Li3Ag3Sn2 (Pmm2): adjusting biaxial strain in the (001) plane to reach a prescribed volume per atom

At what biaxial strain in the (001) plane does Li3Ag3Sn2 (Pmm2) attain a volume per atom of 17.825 Å³, to within 0.040 Å³? Calculations with PBE in the unnamed code are used to answer this. Within this study, a crystal can be evaluated at -4.5, -3, -1.5 and 0 % only.

A first calculation is made at −1.5 % and returns 18.087 Å³. The result up to this point is too high. Given that stretching a crystal usually gives it more volume, the setting −3 % is examined next. It gives 17.814 Å³. At −3 % the value of 17.814 Å³ meets the target, and the search concludes after two runs. Interpolating between the calculated points, the setting for exactly 17.825 Å³ is estimated at about −2.94 %.